# A crystal with a chosen formation energy among crystals of space group Fm-3m

The question is which of 11 crystals of space group Fm-3m reaches a formation energy of −1.3677 eV/atom, within 0.1000 eV/atom. Each candidate is calculated in turn, with PBEsol in VASP 6.6.1.

Each candidate's mean atomic mass is already available:

| candidate | mean atomic mass (u) |
|---|---|
| Ba2ZrRuO6 | 56.29 |
| PbSbO3 | 75.39 |
| AlCu3 | 54.41 |
| Sr2MgOsO6 | 48.58 |
| In2Ni6C | 65.98 |
| V3Mo | 62.19 |
| Sc6InSnC2 | 52.73 |
| TiSnCl6 | 47.41 |
| Ba2FeSnO6 | 54.52 |
| LuAl2BiO6 | 53.39 |
| In3Sn | 115.79 |

Among crystals of space group Fm-3m, a higher mean atomic mass mostly goes with a higher formation energy, according to earlier results. We use this to choose the next candidate.

1. Run 1 is for PbSbO3. It gives −1.2435 eV/atom.
2. Above the target. Next candidate: In2Ni6C, with a lower mean atomic mass of 65.98 u. Result: −0.1660 eV/atom.
3. In2Ni6C moved the value away from the target, against the rule of thumb. The mean atomic mass alone does not decide the result. The search continues. As the result was too high, TiSnCl6 followed, with a lower mean atomic mass of 47.41 u. It gave −1.2991 eV/atom.

It matches −1.3677 eV/atom within the tolerance. The search ends with this crystal.